Here we search for the share of Al replaced by Pb that brings the lattice parameter a of Al4SnO8 (C2/m) to 12.1002 Å, to within 0.0200 Å. Each trial is a calculation with PET-OMat-S in UPET 0.3.1. Only 0, 8.33, 12.5 and 25 % are available as settings for the runs, and any answer must be chosen from among them.

We begin with a first run at 12.5 %, which gives 12.1595 Å. The value is above the target. Since one run does not show the direction, we try 25 % next and get 12.3373 Å. If we draw a straight line through the two most recent results, it meets the target near 8.3 %. We therefore run at 8.33 %, the closest available setting, and get 12.0437 Å. No setting hits the target 12.1002 Å within the tolerance. It lies between the results for 8.33 % and 12.5 %, two neighbouring settings, and 8.33 % is the nearer of them, with 12.0437 Å. A straight line between those two results would meet the target at about 10.4 %.